### Finding the pressure that gives In2CdGeO6 (P-6m2) a target volume per atom

This workflow looks for the pressure that brings the volume per atom of In2CdGeO6 (P-6m2) to 12.20 Å³, with a tolerance of 0.03 Å³. The calculations use LDA in VASP. The set of settings for which runs can be carried out is fixed to 0, 2.5, 5, 7.5 and 10 GPa.

The search starts at 0 GPa, where the result is 12.68 Å³. The current result is too high. Since pressure lowers the volume per atom, the next setting is chosen on the side that corrects this, which is 2.5 GPa. It gives 12.46 Å³. The last two results define a straight line that reaches the target at about 5.5 GPa. Since the closest setting available is 5 GPa, the next run uses it and gives 12.27 Å³. The last step helped without going far enough, so the search goes on to 10 GPa. There the result is 11.93 Å³. The target lies between the results at 5 GPa and 10 GPa, so the next run is at 7.5 GPa, between the two. It gives 12.10 Å³. Since 5 GPa and 7.5 GPa are neighbours among the available settings and their results bracket 12.20 Å³ without either being within the tolerance, no setting satisfies the search. The best available is 5 GPa, at 12.27 Å³. Linear interpolation gives about 6.0 GPa for the target.